**Searching crystals that contain selenium for a given density**

One candidate at a time, MACE-MPA-0 calculations in MACE give the density of 14 crystals that contain selenium until one reaches 4.828 g/cm³, within 0.100 g/cm³. The mean atomic mass is already known for every candidate:

| candidate | mean atomic mass (u) |
|---|---|
| TiSnSe4 (Imma) | 80.4 |
| Sn4Pb2Se3S3 (P2/m) | 101.9 |
| CoPtSeS (P-6m2) | 91.3 |
| Pb5Se3S2 (C2/m) | 133.7 |
| SnPb4Te2Se3 (R3m) | 144.0 |
| Mg2Zn3Se5 (R3m) | 64.0 |
| Cd4SeS3 (Amm2) | 78.1 |
| Zn3Te2Se (P3m1) | 88.4 |
| ZnCdSeS (I2_12_12_1) | 72.2 |
| ZrSe2 (I-42d) | 83.1 |
| MnHg5Te4Se2 (Cm) | 143.9 |
| SnPb2Se2S (Immm) | 120.5 |
| GaAuSe2 (R3m) | 106.2 |
| LuAgSe2 (P2_12_12_1) | 110.2 |

Earlier results for crystals that contain selenium show that a higher mean atomic mass mostly goes with a higher density. This guides the choice.

First up: Mg2Zn3Se5. Result: 4.229 g/cm³.

Below target, so ZnCdSeS is chosen for its higher mean atomic mass of 72.2 u. It yields 4.824 g/cm³.

This is the crystal that was looked for.